We want the strain along [100] under uniaxial stress at which TaNO (P2_1/c) has a density of 11.234 g/cm³. A deviation of up to 0.006 g/cm³ is acceptable. The calculations use LDA in VASP 6.6.1. Runs are available only at -0.75, 0, +0.75 and +1.5 %.

The first run, at 0 %, gives 11.198 g/cm³. So far the value is too low. We know that stretching a crystal usually lowers its density. The search therefore moves to −0.75 %. The result is 11.236 g/cm³. That result is close enough to the target of 11.234 g/cm³. The search stops here. An interpolation between runs places exactly 11.234 g/cm³ at about −0.711 %.